**Finding the pressure for a target phonon-limited resistivity at 300 K in MgAg (CsCl type)**

This run series determines the pressure at which the phonon-limited resistivity at 300 K of MgAg (CsCl type) reaches 3.17 μΩ cm, within 0.06 μΩ cm. Each run is a PBEsol calculation in the unnamed code. Runs are possible only at the following settings: 0, 5, 10 and 15 GPa.

The search starts at 10 GPa. The result is 2.78 μΩ cm.

The result lies below the target. The direction of change is not yet known. The next run, at 0 GPa, gives 3.79 μΩ cm.

A straight line through the last two runs reaches the target at about 6.1 GPa. The nearest available setting is 5 GPa. The run at 5 GPa gives 3.15 μΩ cm.

The result is close enough to the target. The search finishes after three runs.